We look for the shear strain between [001] and [110] that brings the minimum direct gap of BaTiO3 (cubic perovskite) to 1.63 eV within 0.02 eV, calculating with WC in ABINIT 10.8.3. Within this protocol, a run can be made at each of 0, +1.8, +3.6 and +5.4 %, and at no setting outside this list.

A first calculation at 0 % returns 1.87 eV. The value obtained at the extreme setting used first is too high. This leaves only the settings on one side to be examined, beginning with +3.6 %, for which the calculation gives 1.69 eV. Assuming a straight-line dependence through the last two runs, the target would be met at about +4.8 %. At +5.4 %, the nearest available setting, the result is 1.59 eV. The target of 1.63 eV lies between the results for +3.6 % and +5.4 %, which are neighbouring settings, but neither result is within the tolerance. The closest is +5.4 %, with 1.59 eV. A straight line between the two results reaches the target at about +4.7 %.